The goal is a density of 3.005 g/cm³, within 0.200 g/cm³. There are 10 crystals of space group I4_1/amd to choose from, and each is calculated with PBE in VASP 6.6.1 only when needed.

Known in advance is the mean atomic mass of each candidate, as listed here:

| candidate | mean atomic mass (u) |
|---|---|
| Ba | 137 |
| B2P | 18 |
| Si2Ge | 43 |
| ZrSi2 | 49 |
| Na2Ga | 39 |
| Tb2GeO | 102 |
| Ir | 192 |
| LiZn2 | 46 |
| Mg | 24 |
| Li2Sn | 44 |

Among crystals of space group I4_1/amd, earlier results show that a higher mean atomic mass mostly goes with a higher density. We use this to choose the next candidate. The first candidate is ZrSi2, with a density of 4.728 g/cm³. The result is too high, so the search moves to a lower mean atomic mass. For Mg, with 24 u, the value is 2.871 g/cm³. That is within the tolerance, so this crystal is the answer, found after two runs.